Task: find the pressure at which the band gap of Si5GeN8 (R-3m) reaches 2.42 eV, within 0.01 eV. Calculations with PBE+D3(BJ) in Quantum ESPRESSO answer this. These calculations used structures already relaxed with PBE. At 0, 1.5, 3 and 6 GPa a run is possible, and at no other setting.

The first run, at 0 GPa, gives 2.39 eV. Run one took an extreme setting and fell short. Settings on one side are all that is left. Trying 1.5 GPa gives 2.41 eV. That meets the target: 1.5 GPa, with 2.41 eV, after two runs.